## Setting the Debye temperature of AlGa2BN4 (P-42m) by variation of biaxial strain in the (001) plane

Task: find the biaxial strain in the (001) plane at which AlGa2BN4 (P-42m) has a Debye temperature of 811.7 K (tolerance 0.6 K). Calculations are run with PBEsol in Quantum ESPRESSO. No settings other than 0, +0.75, +1.5 and +2.25 % can be run.

A first run at 0 % gives 818.7 K.

+1.5 % was chosen next, because the first run, made at one end of the range, had given a value that was too high and left settings on only one side. It gave 811.9 K.

The value is within the tolerance, and the search was stopped here, after two runs.